Thickness of a film with (11-20) faces needed for a given electron affinity in MgZn2CdS4 (P3m1)

We search for the thickness of a film with (11-20) faces that brings the electron affinity of MgZn2CdS4 (P3m1) to 3.757 eV. The tolerance is 0.010 eV. All runs use PBEsol in Quantum ESPRESSO 7.5. Calculations can be done for 3.9, 5.9, 7.8 and 9.8 Å and for no other setting.

The first run, at 3.9 Å, gives 3.476 eV. The first run sat at the edge of the available settings. Its value came out too low. All remaining candidates lie on one side, and 5.9 Å is next. It yields 3.597 eV. The value moved toward the target but did not reach it. A run further on, at 7.8 Å, gives 3.759 eV. This is close enough to the target of 3.757 eV. The search is complete.